The task is to find which of 11 crystals of two elements has a longitudinal speed of sound of 8.535 km/s, to within 0.100 km/s. The longitudinal speed of sound is calculated for one candidate at a time with LDA in SIESTA.

The candidates and their known mean atomic masses are listed below.

| candidate | structure | mean atomic mass (u) |
|---|---|---|
| Si3C5 | P-43m | 18.0 |
| RuS2 | Pa-3 | 55.1 |
| HfN | wurtzite | 96.2 |
| RuO2 | Pa-3 | 44.4 |
| MgS | wurtzite | 28.2 |
| Co3N4 | Fd-3m | 33.3 |
| MgS | zinc blende | 28.2 |
| GeO2 | Pa-3 | 34.9 |
| RuSe2 | Pa-3 | 86.3 |
| VFe3 | Cu3Au type | 54.6 |
| CaPd | CsCl type | 73.2 |

In crystals of two elements, earlier calculations show the longitudinal speed of sound tending to be lower when the mean atomic mass is higher. Candidates are chosen with this in mind.

RuSe2 was calculated first and gives 6.005 km/s. Next comes RuS2, chosen for its lower mean atomic mass of 55.1 u because the last result was too low, and it yields 7.819 km/s. From the last two results, a linear estimate puts the target at a mean atomic mass of roughly 42.8 u. Among those left, RuO2 is nearest with 44.4 u. It yielded 8.444 km/s. That identifies the crystal sought. The search is complete after three runs.